Using r2SCAN in GPAW, we searched for the biaxial strain in the (111) plane at which the band gap of AlSb (zinc blende) equalled 0.7 eV within 0.1 eV. The available settings were 0, +1.5, +3 and +4.5 %, and no calculations were made between or beyond them.

A first run was made at +3 %. It gave 1.0 eV.
The value was too high. Since one run could not tell us the direction, we tried +4.5 % next and obtained 0.7 eV.
The result was close enough to 0.7 eV, within the tolerance, and the search stopped here.